Using MS-PBEl in VASP 6.6.1, we calculated the density of states near the Fermi level of one candidate at a time, looking among 12 crystals of four elements for a value of 0.23 states/eV per atom within 0.02 states/eV per atom. All crystal structures had been relaxed beforehand with r2SCAN.

We already had the mean atomic mass for all candidates, as shown in the table.

```
candidate	structure	mean atomic mass (u)
HfTi2WSi4	Pmm2	71.3
TaWMoAs3	R3	114.3
HfTiWSi6	P2	64.3
TaWMoN3	R3	83.8
ZrTiWSi6	P2	54.6
Ti2TaWSi4	Pmm2	71.6
NiCuPd4Sn2	Pmmm	98.2
BeSn2PbAs4	I-4	94.2
TaWMoP3	R3	92.3
AlCu2AgTe4	I-42m	96.5
AlNi2AgTe4	I-42m	95.3
Ti2WMoSi4	Pmm2	61.0
```

The choice was guided by earlier results for crystals of four elements: among them, a higher mean atomic mass mostly came with a higher density of states near the Fermi level.

1. We began with NiCuPd4Sn2 and obtained 0.38 states/eV per atom.
2. The last value exceeded the target, so Ti2TaWSi4, with its lower mean atomic mass of 71.6 u, was calculated next, giving 0.45 states/eV per atom.
3. Contrary to the rule of thumb, the value for Ti2TaWSi4 lay further from the target, which showed that mean atomic mass alone did not decide the outcome. We continued. Since the last result was too high, a candidate with a lower mean atomic mass was taken. For ZrTiWSi6 (54.6 u), 0.25 states/eV per atom was obtained.

The value was close enough to 0.23 states/eV per atom, and the search stopped with this crystal.